So here's the problem: of 8 crystals of space group P2_1/m, which one has a mean nearest-neighbour distance of 2.508 Å, to within 0.030 Å? We'll compute the mean nearest-neighbour distance one candidate at a time, with vdW-DF-C09 in SIESTA.

Here's the mean atomic mass of each candidate, known before we start.

```json
[
  {"candidate": "WMoTeS3", "mean atomic mass (u)": 83.93},
  {"candidate": "ReWTeS3", "mean atomic mass (u)": 98.97},
  {"candidate": "MoO3", "mean atomic mass (u)": 35.99},
  {"candidate": "Ag2CO3", "mean atomic mass (u)": 45.96},
  {"candidate": "NaClO3", "mean atomic mass (u)": 21.29},
  {"candidate": "WSnTeS3", "mean atomic mass (u)": 87.72},
  {"candidate": "MoSnO5", "mean atomic mass (u)": 42.09},
  {"candidate": "LaYO3", "mean atomic mass (u)": 55.16}
]
```

We can lean on what is known for crystals of space group P2_1/m. There, those with a higher mean atomic mass have mostly shown a larger mean nearest-neighbour distance, and this guides the choice. First we calculate WMoTeS3. The result is 2.463 Å. We're under the target, so the next candidate should have a higher mean atomic mass. WSnTeS3 has 87.72 u, and it comes out at 2.507 Å. This result falls within the tolerance, which makes this crystal the one being looked for.